For CsAuBr2Cl (Cm), we seek the biaxial strain in the (100) plane at which the band gap comes to 0.311 eV within 0.010 eV, using PBEsol calculations in VASP. Calculations are available only at -1, 0, +1 and +2 %, so the answer must be chosen from these settings.

Starting at -1 % gives 0.212 eV. The opening run, at the outermost setting, returned a value that is too low. The remaining candidates all lie on one side of it, so +1 % follows, with a result of 0.386 eV.

A straight line through the two latest results gives about +0.1 % for the target. The nearest available setting, 0 %, yields 0.308 eV. This agrees with the target of 0.311 eV within the tolerance, so the search ends after three runs.